This part of the report searches for the biaxial strain in the (001) plane that gives HfPtSi (Pnma) a density of 13.91 g/cm³, within 0.01 g/cm³, based on calculations with PBEsol in the unnamed code. Only the settings 0, +0.5, +1 and +1.5 % were available for the runs.

The search begins at 0 %, where the result is 14.09 g/cm³. Physics gives a clear hint here: stretching a crystal usually lowers its density. With the value too high, the next setting to try was +0.5 %, and it produced 14.00 g/cm³. From a linear estimate based on the last two runs, the target should be reached at about +1.00 %. Running at the nearest available setting, +1 %, gives 13.91 g/cm³. Since this result lies within the tolerance, the search was complete after three runs.